# Selection of a crystal by electron affinity from films that contain nitrogen

The task was to identify which of 11 films that contain nitrogen has an electron affinity of 4.531 eV within 0.100 eV. The electron affinity was computed successively for individual candidates with HSE06@PBE in GPAW. All structures used here were relaxed beforehand with PBEsol. Earlier calculations provide the band gap for all candidates, as summarised below.

| candidate | crystal structure | film | band gap (eV) |
|---|---|---|---|
| AlBN2(11-20) | P3m1 | 7.1 Å | 3.678 |
| B2PN(11-20) | R3m | 8.7 Å | 1.110 |
| HfNF(110) | half-Heusler | 5.4 Å | 4.029 |
| BaCSNCl(010) | P2_1/m | 11.4 Å | 5.159 |
| MgSiN2(110) | I-42d | 4.9 Å | 3.269 |
| SrSiN2(010) | P2_1/c | 10.9 Å | 3.188 |
| Si6As2N4O3(010) | – | 8 Å, As at the surface | 1.676 |
| Ga2AsN(010) | Cm | 10.7 Å | 2.071 |
| Al2GaInN4(11-20) | P3m1 | 4.8 Å | 2.198 |
| GaInN2(100) | Pmn2_1 | 5.0 Å | 1.636 |
| CsCNO(001) | Pnma | 11.2 Å | 5.685 |

Earlier results for films that contain nitrogen show that those with a larger band gap mostly have a smaller electron affinity. This trend was used to guide the choice among the candidates.

The search started with Al2GaInN4(11-20), whose electron affinity comes out as 3.946 eV.

The value lies below the target. The next candidate, GaInN2(100), has a smaller band gap of 1.636 eV and gives 4.507 eV.

With the tolerance met, this crystal is identified as the one sought.